At which biaxial strain in the (0001) plane does the in-plane stress of MnSe (rock salt) come to -1.7 GPa, within 0.2 GPa? The question was answered with PBEsol calculations carried out in Quantum ESPRESSO. Runs are available at -1.5, -0.75, +0.75 and +1.5 % and at no other settings, which means the setting in question can only be one of these.

At -0.75 %, the first value obtained is -0.9 GPa. It is known that more stretching needs more tensile stress. With the current value too high, this pointed the search toward -1.5 %, and the run there gave -1.8 GPa. The result is within the tolerance of the target, which concludes the search. Between the runs, a value of exactly -1.7 GPa would correspond to about -1.417 %.